### Setting the share of O replaced by N to reach a chosen lattice parameter b in ScGaO3 (C2/m)

This section looks at the lattice parameter b of ScGaO3 (C2/m). We look for the share of O replaced by N where it equals 3.1752 Å, within 0.0009 Å. All runs use PBEsol in VASP. The runs are limited to 0, 5.56, 8.33 and 16.67 %.

We start at 0 %. The result is 3.1648 Å. The search started at one end of the range, and the result was too low. That leaves only the settings on one side. I chose 5.56 % for the next run. The result was 3.1712 Å. Fitting a straight line to the last two runs, we expect the target at about 9.0 %. We run at 8.33 %, as close as we can get. The result is 3.1749 Å. That is close enough to the target of 3.1752 Å. The search stops here.